Determination of the biaxial strain in the (11-20) plane required for a target density in Al2GaAs3 (P3m1)

For Al2GaAs3 (P3m1), the biaxial strain in the (11-20) plane required to bring the density to 4.336 g/cm³, within 0.010 g/cm³, was established by a series of PET-OMAD-S calculations with UPET. Runs can be performed only at the settings -2, -1, 0, +1 and +2 %, and no intermediate values are accessible.

A value of 4.220 g/cm³ resulted from the initial run at 0 %.

The value obtained so far was too low. Since stretching a crystal usually lowers its density, the search moved to -2 %, which gave 4.335 g/cm³. The condition is fulfilled at -2 %, where 4.335 g/cm³ was found. In total, two runs were required.